Selecting crystals of space group Cm that contain nitrogen by band gap

We calculate the band gap of 9 crystals of space group Cm that contain nitrogen one after the other with LDA in SIESTA 5.4.2, until a value lies within 0.06 eV of 1.50 eV. Crystal structures were taken from earlier PBEsol relaxations.

The following table gives the known mean atomic mass of every candidate.

```
candidate    mean atomic mass (u)
AlBN2                        16.5
GaIn3N4                      58.8
Al5Ga3As5N3                  47.5
Al2In3SbN4                   57.6
Zr2Nb3Si2N3                  55.9
YSc3GaN5                     36.4
YSc3InN5                     40.9
Sc3Al2InN6                   32.3
Zr2Nb3SiCN3                  54.3
```

The search draws on a trend seen earlier for crystals of space group Cm that contain nitrogen: a higher mean atomic mass mostly comes with a smaller band gap.

1. We start with YSc3InN5: 0.62 eV.
2. Below target, so the search moves to Sc3Al2InN6, with a lower mean atomic mass (32.3 u), and obtains 1.08 eV.
3. Since the value is below the target, the next candidate has a lower mean atomic mass: AlBN2 at 16.5 u, giving 2.82 eV.

With three runs completed, the results and the guiding rule narrow the mean atomic mass of the wanted crystal to the range from 16.5 u to 32.3 u. The candidate list contains no untried crystal in this range, so the search ends here. The nearest result was 1.08 eV, for Sc3Al2InN6.